### Which of the films with (110) faces has the wanted ionisation energy

Goal: an ionisation energy of 6.179 eV, within 0.100 eV, among 11 films with (110) faces. The ionisation energy comes from LDA calculations in GPAW, one candidate at a time. These calculations start from structures relaxed earlier with r2SCAN.

Below, the candidates are listed with their band gap, taken from earlier calculations.

| candidate | crystal structure | film | band gap (eV) |
|---|---|---|---|
| CsTlICl(110) | P4mm | 13.7 Å | 2.86 |
| SiGe(110) | zinc blende | 15.9 Å, H-capped | 0.88 |
| TiO2(110) | rutile | 13.0 Å | 2.02 |
| NbBiO4(110) | Cmc2_1 | 7.6 Å | 2.22 |
| ZnS(110) | zinc blende | 9.5 Å | 2.22 |
| HgSe(110) | zinc blende | 6.5 Å | 0.61 |
| SnC(110) | zinc blende | 7.2 Å, H-capped | 2.11 |
| ZnO(110) | zinc blende | 9.7 Å | 1.12 |
| AlPO4(110) | C222_1 | 5.1 Å | 5.76 |
| Pb2SeS(110) | P4/mmm | 12.0 Å | 1.06 |
| TiCoBi(110) | half-Heusler | 8.4 Å | 0.25 |

For films with (110) faces, those whose band gap is larger have mostly had an ionisation energy that is higher as well, according to earlier results. That guides which candidate comes next. The first candidate is HgSe(110), and its ionisation energy comes out as 5.519 eV. That is too low, so the next candidate should have a larger band gap: ZnO(110), with 1.12 eV. It gives 6.263 eV. The search is complete after two runs, since this crystal is the one that was looked for.